**Searching crystals of space group Cmmm for a given formation energy**

The question is which of 13 crystals of space group Cmmm has a formation energy of -1.364 eV/atom, within 0.090 eV/atom. The formation energy is calculated with SevenNet-l3i5 in SevenNet 0.13.0, for one candidate at a time.

The table below lists the mean nearest-neighbour distance of each candidate. These values come from earlier calculations.

| candidate | mean nearest-neighbour distance (Å) |
|---|---|
| Ta2S5 | 2.3829 |
| AlCu2Ir | 2.5341 |
| ZrTa | 2.9499 |
| TaAl2 | 2.7577 |
| ZrTi3O8 | 2.0978 |
| TaInS2O2 | 2.1743 |
| ZnCdO2 | 2.0534 |
| In4As3N | 2.6500 |
| Mn2InB2 | 2.1002 |
| TaBiO4 | 2.0564 |
| GaCuO2 | 1.9236 |
| Ba3Ru2SnO9 | 2.2110 |
| Al4NiPt2Ru | 2.5586 |

The choice is guided by earlier results. For crystals of space group Cmmm, those with a larger mean nearest-neighbour distance mostly show a higher formation energy.

TaAl2 is the first candidate. Its formation energy is -0.318 eV/atom.

This lies above the target. A crystal with a smaller mean nearest-neighbour distance is tried next: Ta2S5, at 2.3829 Å. The result is -0.675 eV/atom.

The value is too high. So the search moves to a smaller mean nearest-neighbour distance. The next candidate is TaInS2O2 (2.1743 Å), which gives -1.332 eV/atom.

With -1.332 eV/atom, TaInS2O2 meets the target of -1.364 eV/atom. In total, three runs were needed.